Search for a target electron affinity among films with (100) faces that contain selenium

I look among 11 films with (100) faces that contain selenium for one with an electron affinity of 4.36 eV, to within 0.06 eV. Each candidate is calculated in turn with PBEsol in Quantum ESPRESSO 7.5. From earlier calculations I already have the band gap of each candidate:

```
candidate         crystal structure    film  band gap (eV)
Pb4TeSeS2(100)                 C2/m   7.0 Å            0.4
Be4CdSe5(100)                 I-4m2   5.6 Å            0.8
SnPb4Se5(100)                I4/mmm   4.3 Å            1.3
BiSbSe3(100)                   Pnma  17.4 Å            0.9
ZnCd4Se2S3(100)                Imm2   4.1 Å            2.1
Pb5Se3S2(100)                I4/mmm   4.3 Å            1.6
Cd5TeSe2S2(100)               I-4m2   4.3 Å            1.6
MgZn2Te2Se(100)                Imm2   6.4 Å            1.7
MgCd4Te3Se2(100)              I-4m2   6.7 Å            1.3
MgCd4Se5(100)                 I-4m2   4.3 Å            2.0
ZrHfSe4(100)                  I-4m2  10.5 Å            0.5
```

My choice follows earlier results for films with (100) faces that contain selenium, in which a larger band gap mostly came with a smaller electron affinity. I start with MgCd4Se5(100): 3.81 eV. That is below the target. I move to a smaller band gap and take Pb5Se3S2(100) (1.6 eV), which gives 3.26 eV. Pb5Se3S2(100) does not follow the guide: its result is further off. So band gap is not the only thing that matters, and I continue. Since the value is too low, I pick ZrHfSe4(100), whose band gap is smaller at 0.5 eV. Result: 5.29 eV. A straight line through the last two results puts the target at a band gap of about 1.0 eV. Of the candidates left, BiSbSe3(100) is nearest (0.9 eV), and it gives 4.33 eV. This is the crystal I was looking for, and the search ends after four runs.